The share of Ti replaced by Zr is sought at which the density of states near the Fermi level of Ti2PTe2 (single layer) comes to 0.454 states/eV per atom (tolerance 0.004 states/eV per atom). Method: PBE in FLEUR. All structures had been relaxed with PBEsol first. Runs are possible only at 0, 25, 50, 75 and 100 %.

First, at 100 %, the result is 0.376 states/eV per atom. Since the first run, at an end setting, already gave a value that is too low, only one side is left. Next: 75 %, giving 0.410 states/eV per atom. Drawing a straight line through the last two results gives roughly 43 %. The closest setting, 50 %, yields 0.439 states/eV per atom. Right direction, not far enough, so 0 % is next: 0.467 states/eV per atom. A straight line through the last two runs reaches the target near 23 %. The nearest available setting, 25 %, gives 0.456 states/eV per atom. This matches 0.454 states/eV per atom within the tolerance. The search ends after five runs.